Among 14 crystals of space group R3, the aim was to find one with a formation energy of -2.8190 eV/atom within 0.1000 eV/atom. The formation energy was calculated for one candidate at a time with MACE-MPA-0 in MACE.

The table below gives the mean nearest-neighbour distance for each candidate, as obtained in previous calculations.

<table>
<tr><th>candidate</th><th>mean nearest-neighbour distance (Å)</th></tr>
<tr><td>LaY2ScO6</td><td>2.20</td></tr>
<tr><td>YScGa2O6</td><td>2.03</td></tr>
<tr><td>LuY3O6</td><td>2.23</td></tr>
<tr><td>Pt4SiGe3</td><td>2.51</td></tr>
<tr><td>Ag6AsPO6</td><td>1.97</td></tr>
<tr><td>TiAl2GaO6</td><td>1.91</td></tr>
<tr><td>AlInO3</td><td>1.97</td></tr>
<tr><td>Nb2PbO6</td><td>1.99</td></tr>
<tr><td>Sc2AlInS6</td><td>2.47</td></tr>
<tr><td>TiAlRuBiO6</td><td>1.98</td></tr>
<tr><td>Pd4Te7Se</td><td>2.74</td></tr>
<tr><td>Ti3AlO6</td><td>1.95</td></tr>
<tr><td>Be4CdAu3</td><td>2.46</td></tr>
<tr><td>CoNi3Ge4</td><td>2.44</td></tr>
</table>

Earlier results for crystals of space group R3 showed that those with a larger mean nearest-neighbour distance mostly had a higher formation energy. This guided the choice of candidates.

For TiAlRuBiO6, the first crystal calculated, the result was -2.0467 eV/atom. Since the value exceeded the target, the next candidate had a smaller mean nearest-neighbour distance. This was TiAl2GaO6 (1.91 Å), which gave -2.7767 eV/atom. This crystal met the requirement, and the search ended after two runs.